Which pressure brings the mean nearest-neighbour distance of RbKBrF (Pmmm) to 3.089 Å, within 0.004 Å? Calculations with PBEsol in VASP 6.6.1 can answer this. Please keep in mind that only 0, 1, 2 and 3 GPa can be computed. Intermediate settings are not accessible.

At 0 GPa, the calculation gives 3.117 Å. Because pressure usually brings the atoms closer together, and the current value is too high, the appropriate next step is 2 GPa. The run there gives 3.062 Å. Drawing a straight line through the two most recent points puts the target near 1.0 GPa, so the next run is at 1 GPa, the closest setting available, and it yields 3.089 Å. This lies within the tolerance, so the search ends here.